We search for the strain along [0001] under uniaxial stress that brings the transverse strain of Ga3AlN4 (P3m1) to -0.29 % ± 0.03 %. All runs use PET-OMAD-S in UPET. Runs are possible only at -1.6, -0.8, +0.8 and +1.6 %.

The search begins at -0.8 %, which gives 0.16 %. The current result is too high. It is known that a crystal that is stretched in one direction usually shrinks across it. This points to +0.8 %, which gives -0.15 %. Drawing a straight line through the last two results gives about +1.52 %. At +1.6 %, the nearest setting, the result is -0.30 %. This is within the tolerance, so the search ends.